We seek, among 11 films with (100) faces, a crystal with an ionisation energy of 5.883 eV to within 0.100 eV. Each candidate is calculated in turn with PBE, using CP2K. The geometries on which these values rest were obtained earlier by relaxation with PBEsol. For each of the candidates, the band gap has been determined in previous calculations. The values are as follows.

| candidate | crystal structure | film | band gap (eV) |
|---|---|---|---|
| Al3Ga2Sb5(100) | C2 | 14.5 Å | 0.388 |
| BaZnAsF(100) | P4/nmm | 4.2 Å | 1.028 |
| GaIn2As3(100) | Imm2 | 4.2 Å | 1.539 |
| Rb2CdCl4(100) | I4/mmm | 10.4 Å | 3.349 |
| SrTiO3(100) | I4/mcm | 5.5 Å | 3.182 |
| MgSiO3(100) | C2/m | 10.3 Å | 3.068 |
| Ca4SbAsO(100) | I4mm | 9.1 Å | 0.377 |
| RbTlO(100) | P4/nmm | 7.6 Å | 0.763 |
| GaAl3N4(100) | Pmn2_1 | 4.7 Å | 1.853 |
| SiGeN2O(100) | P2_1 | 19.2 Å | 3.101 |
| ZrHfO4(100) | Pmmn | 8.9 Å | 3.132 |

Among films with (100) faces, a larger band gap has mostly gone together with a higher ionisation energy in earlier results. The search makes use of this tendency. We begin with GaIn2As3(100), for which the calculation gives 5.117 eV. This is too low, so a crystal with a larger band gap comes next: MgSiO3(100), whose band gap is 3.068 eV. It gives 6.668 eV. To bring the result down, a crystal with a smaller band gap is chosen, namely GaAl3N4(100) at 1.853 eV, and it yields 5.444 eV. With the value of 5.444 eV for GaAl3N4(100) as the nearest result, the search has reached its end. What has been computed so far, read together with the rule that shaped the search, requires a band gap between 1.853 eV and 3.068 eV. Among the candidates still untried, none has a band gap in that range.